# A target shear modulus among crystals that contain indium

Task: among 10 crystals that contain indium, find one whose shear modulus is 24 GPa, within 2 GPa. The shear modulus comes from PBEsol calculations in VASP, done one at a time.

Earlier calculations give the formation energy for each candidate, as listed below.

| candidate | structure | formation energy (eV/atom) |
|---|---|---|
| AlGaIn2Sb4 | P3m1 | -0.064 |
| ScInO3 | R3m | -2.579 |
| In2TeS4 | I4/m | -0.386 |
| GaInSe2 | Pmn2_1 | -0.462 |
| In2CoNi | P4/mmm | -0.026 |
| AlGa2In2P5 | R3m | -0.325 |
| In2Sn | antifluorite | 0.059 |
| YScInN3 | Imm2 | -1.232 |
| LuScAlInO6 | R3 | -2.943 |
| Ga2InAsP2 | Imm2 | -0.298 |

For crystals that contain indium, earlier results show that the shear modulus is mostly lower where the formation energy is higher. This helps in choosing which candidate to try.

The first candidate is ScInO3. Its shear modulus comes out as 58 GPa.

The value lies above the target, so the next candidate needs a higher formation energy. YScInN3, with -1.232 eV/atom, gives 106 GPa.

The rule of thumb fails for YScInN3, whose result moved away from the target. The formation energy is only part of the picture. The search goes on. Since the value is too high, In2Sn is chosen next for its higher formation energy, 0.059 eV/atom. It gives 8 GPa.

A linear estimate through the last two points gives a formation energy of about -0.152 eV/atom. The nearest candidate still untried is AlGaIn2Sb4, at -0.064 eV/atom, and it gives 23 GPa.

That settles it: this is the crystal that was looked for.